Which of the crystals of four elements reaches a wanted effective electron mass

Which of 13 crystals of four elements has an effective electron mass of 0.961 mₑ, within 0.030 mₑ? I calculate the effective electron mass with PBEsol in SIESTA, one candidate at a time. The table gives the band gap of each candidate, taken from earlier calculations.

| candidate | structure | band gap (eV) |
|---|---|---|
| MgZnCd2O4 | Cmc2_1 | 0.606 |
| NaSbTeSe | R3m | 0.851 |
| Ga3InB4O12 | R32 | 2.414 |
| Ta2AgBiO7 | P4/mmm | 1.708 |
| Zn2AlCuS4 | I-42m | 1.919 |
| YScIn2N4 | C2/m | 1.869 |
| Hf2SiGeO8 | Fmm2 | 4.562 |
| GePb2Te2S | P3m1 | 0.499 |
| NaLi3B4O8 | P1 | 4.927 |
| MgHfAl4N6 | Cm | 3.596 |
| Al3Ga2Sb4As | Cm | 0.565 |
| Zn4PbSeS4 | R3m | 0.617 |
| Mg2Zn2CdO5 | R3m | 0.654 |

My choice was guided by earlier results for crystals of four elements. In these, a larger band gap mostly comes with a larger effective electron mass. Starting with NaSbTeSe, I obtain an effective electron mass of 0.147 mₑ. The last result falls short, so I turn to Hf2SiGeO8, whose band gap of 4.562 eV is larger. This gives 0.999 mₑ. The result is too high. I move to a smaller band gap and try Ga3InB4O12 (2.414 eV), which gives 0.433 mₑ. Since the value is below the target, I choose MgHfAl4N6, whose band gap is larger at 3.596 eV. Its result is 0.985 mₑ. This crystal meets the target of 0.961 mₑ, which ends the search.